For BaO (rock salt), the pressure that gives a lattice parameter a of 5.500 Å, within 0.008 Å, is sought here with TPSS in VASP 6.6.1. The accessible settings are limited to 0, 2, 4 and 8 GPa, and no intermediate values can be run.

The search starts at 0 GPa, which gives 5.546 Å.

Because pressure usually shortens the lattice parameters, a value that is too high indicates which side to search next. The choice is 2 GPa, giving 5.499 Å.

Here the result falls within the tolerance, which concludes the search.